Among 14 crystals of space group P4/mmm that contain aluminium, one is to be found whose linear thermal expansion coefficient at 300 K equals 16.8 ×10⁻⁶/K within a tolerance of 0.5 ×10⁻⁶/K. The candidates are calculated one after another, with PET-OMAD-S in UPET 0.3.1.

For each candidate, the formation energy has been calculated previously. These values are collected in the table.

| candidate | formation energy (eV/atom) |
|---|---|
| AlPt5P | −0.6387 |
| AlAg | −0.0326 |
| AlCuPt2 | −0.7088 |
| NbAlIr2 | −0.7581 |
| Al2CuRh | −0.6614 |
| NbAlRu2 | −0.5674 |
| AlCuIr2 | −0.3483 |
| TaAl3 | −0.1062 |
| Al3Cu | −0.0882 |
| GaAlN2 | −0.7601 |
| ScAlN2 | −1.5667 |
| Al2CuIr | −0.5695 |
| AlCuRh2 | −0.5160 |
| Al3Ag | −0.0360 |

Earlier results for crystals of space group P4/mmm that contain aluminium show that those with a higher formation energy mostly have a larger linear thermal expansion coefficient at 300 K. This is used to guide the choice of the next candidate.

The first candidate is AlCuIr2, and its linear thermal expansion coefficient at 300 K is found to be 9.7 ×10⁻⁶/K.

Since the result falls short of the target, the next candidate should have a higher formation energy. AlAg is chosen (−0.0326 eV/atom), and 20.4 ×10⁻⁶/K is obtained.

A straight line through the last two results puts the target at a formation energy of about −0.1388 eV/atom. Of the remaining candidates, TaAl3 comes nearest (−0.1062 eV/atom), and it gives 16.6 ×10⁻⁶/K.

This result is within the tolerance of the target, so the search among the crystals is complete.